# Finding the pressure at which La2NiSnO6 (P4/mmm) reaches a wanted mean nearest-neighbour distance

This search targets a mean nearest-neighbour distance of 2.1243 Å (within 0.0010 Å) for La2NiSnO6 (P4/mmm), varying the pressure. All runs use r2SCAN in VASP 6.6.1. Runs can be performed at 0, 1.5, 3, 4.5 and 6 GPa, but not at any intermediate setting.

A first run at 6 GPa gives 2.1023 Å. Because pressure usually brings the atoms closer together, a value that is too low points toward 4.5 GPa. That run gives 2.1075 Å. A linear estimate from the last two results points to about -0.3 GPa, so we run at 0 GPa and obtain 2.1246 Å. This is within the tolerance, so the search ends here after three runs.